Which biaxial strain in the (001) plane gives Si7C (P-43m) a mean nearest-neighbour distance of 2.0962 Å, to within 0.0020 Å? Calculations with LDA in GPAW are used to find out. Consider only -4.5, -3, -1.5 and 0 %, since runs at any other setting are not possible here.

We begin at -3 % and obtain 2.0840 Å.
With the value too low, the next setting is chosen on the side indicated by the fact that stretching a crystal usually moves its atoms apart. This is -1.5 %, and the result is 2.0972 Å.
The tolerance is satisfied, and the search is complete.